The objective is to find, among 9 crystals that contain germanium, a crystal whose minimum direct gap is 0.384 eV within 0.050 eV. Each candidate is calculated separately with PBE in GPAW. For each candidate, the volume per atom is already known from previous calculations and is listed below.

| candidate | structure | volume per atom (Å³) |
|---|---|---|
| Si5Ge | Cmc2_1 | 22.57 |
| Sc2GeTe4 | I-4m2 | 29.23 |
| Si4Ge | Cm | 21.12 |
| Si7Ge | P-4m2 | 20.89 |
| GeSnSe2 | R3m | 25.65 |
| HfGe5N8 | Pm | 13.59 |
| Ge8Te3Se2S3 | C2/m | 23.55 |
| K4Na4SiGe3As8 | C2 | 28.85 |
| GeF2 | Pnma | 16.92 |

The selection relies on a trend seen in earlier results for crystals that contain germanium: those with a larger volume per atom mostly have a smaller minimum direct gap.

The initial candidate is GeF2, which gives 4.003 eV. Since the result exceeds the target, the next candidate should have a larger volume per atom. This is Sc2GeTe4 (29.23 Å³), which gives 0.240 eV. Drawing a straight line through the two most recent results gives a volume per atom of roughly 28.76 Å³. Among those left, K4Na4SiGe3As8 (28.85 Å³) is nearest and yields 0.780 eV. The results to date indicate that the sought crystal would have its volume per atom in the range 28.85 Å³ to 29.23 Å³. This follows from the rule that directed the search. Of the candidates still untried, none falls within this range. The best result obtained was 0.240 eV, for Sc2GeTe4.